At which pressure does the volume per atom of Lu4PdGe8 (Pmm2) reach 17.202 Å³, within 0.080 Å³? We answer this with calculations using LDA in VASP. Only the following settings can be used in a run: 0, 2.5, 5 and 10 GPa.

The first setting tried is 0 GPa, which gives 18.685 Å³. The next run uses 5 GPa and gives 17.834 Å³. This choice follows from two facts: the value so far is too high, and pressure lowers the volume per atom.

A linear estimate from the last two runs puts the target near 8.7 GPa. We use the closest available setting, 10 GPa. It gives 17.157 Å³. This is within the tolerance, so the search ends.

All runs from this section are collected in the following table, in the order they were carried out.

```
pressure (GPa)  volume per atom (Å³)
0                             18.685
5                             17.834
10                            17.157
```